### The c-axis lattice thermal conductivity at 300 K of crystals of three elements and a search for a target value

Using PBEsol in VASP 6.6.1, I calculate the c-axis lattice thermal conductivity at 300 K of one candidate at a time until one of 10 crystals of three elements reaches 7 W/(m K), within 1 W/(m K).

Earlier calculations give the Debye temperature of each candidate, listed in the table below.

```
candidate          elastic Debye temperature (K)
GaAl3N4 (P-4m2)                           805.34
AlInAs2 (R3m)                             292.69
K4ZnP2 (R-3m)                             217.12
Ga3In2Sb5 (I-4m2)                         223.75
Mg4ZnO5 (I4/mmm)                          803.69
CsCdP (P4/nmm)                            187.88
In2AsP (P-4m2)                            259.04
KInSe2 (I4/mcm)                           187.15
InAsS4 (I-4)                              195.57
MgPb2Se3 (P-3m1)                          223.62
```

I choose the next candidate using a trend from earlier results: in crystals of three elements, a higher Debye temperature mostly comes with a higher c-axis lattice thermal conductivity at 300 K.

1. I start with GaAl3N4, whose c-axis lattice thermal conductivity at 300 K comes out as 68 W/(m K).
2. Too high, so the next candidate should have a lower Debye temperature. I pick KInSe2, with 187.15 K, which gives 3 W/(m K).
3. The linear estimate from the last two results is a Debye temperature of about 225.19 K. Among the remaining crystals, Ga3In2Sb5 with 223.75 K is nearest, and its result is 7 W/(m K).

That matches the target of 7 W/(m K), and I stop after three runs.